We look for the thickness of a film with (010) faces that brings the ionisation energy of AlGa3Bi2As2 (Cm) to 4.62 eV, to within 0.01 eV, calculating with PBE in VASP. Calculations were possible only at 4.3, 6.5, 8.6 and 10.8 Å.

We start at 4.3 Å, which gives 4.80 eV.

With the first run at an extreme setting and its value too high, every remaining setting lies on one side of it. Of these, we take 6.5 Å next, and it gives 4.62 eV.

Since the result now agrees with the target within the tolerance, no further runs are needed.